WMo2 (Fmmm): reaching a target Fermi velocity by varying the biaxial strain in the (001) plane

The Fermi velocity of WMo2 (Fmmm) depends on the biaxial strain in the (001) plane. We look for the biaxial strain in the (001) plane that gives 7.44 ×10⁵ m/s, within 0.02 ×10⁵ m/s. For this we run PBE calculations in ABINIT. The runs are limited to -1.5, -0.75, 0, +0.75 and +1.5 %.

We start at +1.5 %. The result is 7.31 ×10⁵ m/s.

The first run sits at one end of the available settings. Its value is too low. Settings on one side remain to be tried. Next comes +0.75 %, with a result of 7.43 ×10⁵ m/s.

The tolerance is met. The search took two runs in total.